# Matching a required band gap among crystals that contain germanium

Among 12 crystals that contain germanium, one with a band gap of 4.004 eV, within 0.200 eV, is sought. Calculations use LDA in GPAW, one candidate per run. Geometries come from an earlier relaxation with PBEsol. Known mean atomic mass for all candidates is listed below.

| candidate | mean atomic mass (u) |
|---|---|
| LaPt2GeAs (Pmm2) | 135.32 |
| LaRu2Ge2 (I4/mmm) | 97.26 |
| GeSnO4 (C2) | 42.56 |
| Co3PtGeS2 (R-3m) | 72.66 |
| Zr3GeO8 (P-4m2) | 39.52 |
| CaGeN2 (I-42d) | 35.18 |
| SiGe (P-6m2) | 50.36 |
| GeSe2 (Pa-3) | 76.86 |
| TiGe2O6 (C222) | 32.12 |
| ScTaGe2O8 (I-4m2) | 41.60 |
| ZrHfSiGeO8 (I-4) | 41.54 |
| Ti2SiGe (P-6m2) | 49.11 |

Among crystals that contain germanium, a higher mean atomic mass has mostly gone with a smaller band gap in earlier results. The search uses this to choose candidates. Candidate one, Co3PtGeS2, yields 0.000 eV. The result is below target. Next is TiGe2O6, with a lower mean atomic mass of 32.12 u, giving 4.005 eV. With this result inside the tolerance, this crystal is the answer. The search ends.